Data for indium-doped crystals: locating a given substitution energy

Among 12 indium-doped crystals, one with a substitution energy of 2.13 eV is wanted, to within 0.20 eV. The substitution energy is obtained for each candidate in turn with PBEsol, using VASP. Previous calculations give the change in volume per atom for each of the candidates. These values are set out in the table that follows.

| candidate | crystal structure | defect | change in volume (%) |
|---|---|---|---|
| GaAlAs2 | R3m | In-doped, cell of 28 atoms | 1.476 |
| Ge3N4 | Fd-3m | In-doped, cell of 28 atoms | 3.404 |
| GeSnO4 | P-42_1m | In-doped, cell of 24 atoms | 1.294 |
| CdPt3 | Cu3Au type | In-doped, cell of 32 atoms | 0.139 |
| Mg2Cd3Ag3 | P-6m2 | In-doped, cell of 24 atoms | 0.725 |
| ZnCd5Se6 | R3 | In-doped, cell of 24 atoms | 1.282 |
| Ru4Si3Ge | R3 | In-doped, cell of 32 atoms | 1.415 |
| Si3N4 | P6_3/m | In-doped, cell of 28 atoms | 4.802 |
| TaSiC2 | P6_3mc | In-doped, cell of 32 atoms | 2.692 |
| CdCu2SnSe4 | I-42m | In-doped, cell of 32 atoms | -0.187 |
| ZrHfO4 | Pban | In-doped, cell of 24 atoms | 1.714 |
| NiSi2 | fluorite | In-doped, cell of 24 atoms | 2.622 |

In earlier results for indium-doped crystals, a higher substitution energy was mostly found where the change in volume per atom was larger. This relation, limited to indium-doped crystals, is used to select candidates.

Beginning with In-doped NiSi2, the result is 1.09 eV. Since the result falls short of the target, In-doped Ge3N4 is chosen next for its larger change in volume per atom of 3.404 %. Its value is 2.16 eV. This crystal matches the target within the tolerance and is the one sought.